Here the aim is to find, among 9 films that contain copper, one with a maximum atomic spin moment of 1.91 μB, within 0.09 μB. The calculations use PBEsol in SIESTA 5.4.2 and cover one candidate at a time.

The table below lists the density of states near the Fermi level of each candidate. These values come from earlier calculations.

\begin{tabular}{lrrr}
\hline
candidate & crystal structure & film & DOS within 0.2 eV of the Fermi level (states/eV per atom) \\
\hline
FeNiCuO3(001) & – & 13 Å, Cu at the surface & 0.6 \\
NiCu2(100) & Immm & 3.7 Å & 0.7 \\
Ni2CuPd(001) & – & 9 Å, Cu at the surface & 1.5 \\
Co2Cu(001) & P2/m & 12.1 Å & 1.1 \\
MnAl2Cu(110) & P4/mmm & 7.9 Å & 0.6 \\
CoCuAg(11-20) & P3m1 & 4.0 Å & 0.9 \\
CoNiCu4(11-20) & R-3m & 5.7 Å & 1.2 \\
Co2Ni2Cu(001) & Immm & 12.4 Å & 1.1 \\
CoNiCu2(110) & Pmmm & 8.1 Å & 1.1 \\
\hline
\end{tabular}

The choice is guided by earlier results. For films that contain copper, those with a higher density of states near the Fermi level mostly show a smaller maximum atomic spin moment.

Co2Cu(001) is the first candidate. Its maximum atomic spin moment is 1.71 μB.

This lies below the target. A crystal with a lower density of states near the Fermi level is tried next: CoCuAg(11-20), at 0.9 states/eV per atom. The result is 1.94 μB.

This meets the target of 1.91 μB: CoCuAg(11-20) gives 1.94 μB. The search needed two runs.